## Search over biaxial strain in the (10-10) plane for a target density of SnPbSe2 (R-3m)

It is to be determined at which biaxial strain in the (10-10) plane the density of SnPbSe2 (R-3m) is 7.44 g/cm³, with a tolerance of 0.01 g/cm³. PBEsol calculations in VASP are used for this. Calculations can be carried out only at the following settings: -3.6, -2.4, -1.2 and 0 %.

A first run was made at 0 %, giving 7.34 g/cm³. Because stretching a crystal usually lowers its density, a value that is too low indicates on which side the next setting should lie. The run is therefore made with −2.4 %. It gives 7.54 g/cm³.

A linear estimate from the last two runs places the target near −1.2 %. The closest available setting is −1.2 %, where 7.44 g/cm³ was obtained. The result lies within the tolerance of the target, and no further runs are made. In total, three runs were required.